**Finding the share of Ga replaced by In that gives GaN (rock salt) a target density**

We determine the share of Ga replaced by In at which GaN (rock salt) has a density of 7.76 g/cm³. The tolerance is 0.05 g/cm³. Calculations use PBEsol as implemented in VASP. Calculations are available only at 0, 25, 50, 75 and 100 %.

Our first run uses 100 % and returns 8.51 g/cm³. At the edge of the available range, the first setting gives a value above the target. The search is thus restricted to one side. Setting 75 % is tried next and yields 8.18 g/cm³. A linear estimate from the last two runs points to about 43 %. We run the closest available setting, 50 %. This yields 7.88 g/cm³. The previous step helped but did not reach the target. We extend to 0 %, which gives 7.39 g/cm³. The results at 0 % and 50 % bracket the target. The next run uses 25 %, between the two. This yields 7.61 g/cm³. No available setting meets the target. The neighbouring settings 25 % and 50 % bracket 7.76 g/cm³, but both miss the tolerance. 50 % comes closest and gives 7.88 g/cm³. A straight line between the two results crosses the target near 39 %.

All runs are listed below in the order in which they were made.

| share replaced (%) | density (g/cm³) |
|---|---|
| 100 | 8.51 |
| 75 | 8.18 |
| 50 | 7.88 |
| 0 | 7.39 |
| 25 | 7.61 |